We look for an effective electron mass of 0.134 mₑ, within 0.030 mₑ, among 13 crystals of three elements. The candidates are calculated one after the other with PBEsol, run in FLEUR. The atomic positions and cell shapes had already been relaxed with r2SCAN. The present calculations start from those structures.

Earlier calculations give the band gap of each candidate. The table below lists these values.

\begin{tabular}{lr}
\hline
candidate & band gap (eV) \\
\hline
ScAlO3 (cubic perovskite) & 1.45 \\
HfPbO3 (cubic perovskite) & 2.37 \\
RbICl2 (R-3m) & 2.02 \\
K2SiF6 (Fm-3m) & 7.59 \\
CsGeCl3 (cubic perovskite) & 0.76 \\
ScAlO3 (C2/c) & 4.00 \\
SrMgTe2 (R-3m) & 1.70 \\
La2Se2S (P-3m1) & 1.74 \\
Li9Sb2As (Immm) & 0.75 \\
Rb2CaH4 (I4/mmm) & 3.12 \\
RbMgSb (P4/nmm) & 1.08 \\
CsPbBr3 (cubic perovskite) & 1.57 \\
Li2HCl (R-3m) & 3.87 \\
\hline
\end{tabular}

Earlier results for crystals of three elements show that those with a larger band gap mostly have a larger effective electron mass. We use this to guide the choice.

We start the search with HfPbO3 and obtain 0.265 mₑ.

We are above the target, so the next crystal should have a smaller band gap. RbICl2 fits, with 2.02 eV, and gives 0.899 mₑ.

For RbICl2 the value went the wrong way, although the rule of thumb said otherwise. The band gap alone does not decide the outcome, and we continue. We are above the target, so the next crystal should have a smaller band gap. CsGeCl3 fits, with 0.76 eV, and gives 0.155 mₑ.

That is close enough to 0.134 mₑ, and the search ends with this crystal.